This entry records the search for a crystal, among 9 films with (100) faces, with a minimum direct gap of 2.36 eV, within 0.07 eV. The minimum direct gap is calculated with r2SCAN in VASP, one candidate at a time.

The mean nearest-neighbour distance of each candidate is known from earlier calculations and is listed below.

| candidate | crystal structure | film | mean nearest-neighbour distance (Å) |
|---|---|---|---|
| GaB2N3(100) | Imm2 | 8.2 Å | 1.59 |
| Li2GePbS4(100) | I-42m | 6.5 Å | 2.36 |
| GaIn3Te2Se2(100) | C2 | 8.2 Å | 2.63 |
| CdSb2(100) | Pna2_1 | 5.7 Å | 2.80 |
| NaNO2(100) | Imm2 | 5.3 Å | 1.54 |
| Sr2ZrTiO6(100) | I4/m | 8.4 Å | 2.05 |
| Al2BAsP2(100) | Imm2 | 3.7 Å | 2.06 |
| GeO2(100) | rutile | 4.4 Å | 1.82 |
| AlGa2Sb3(100) | Imm2 | 4.3 Å | 2.61 |

For films with (100) faces, previous results show a tendency for the minimum direct gap to be smaller where the mean nearest-neighbour distance is larger. This is used to guide the search.

The search begins with GeO2(100), for which the calculated minimum direct gap is 3.40 eV. Too high, so Li2GePbS4(100) is tried next, with a larger mean nearest-neighbour distance of 2.36 Å. Its result is 2.32 eV. This lies within the tolerance around the target of 2.36 eV, so this crystal is the one sought. The search required two runs.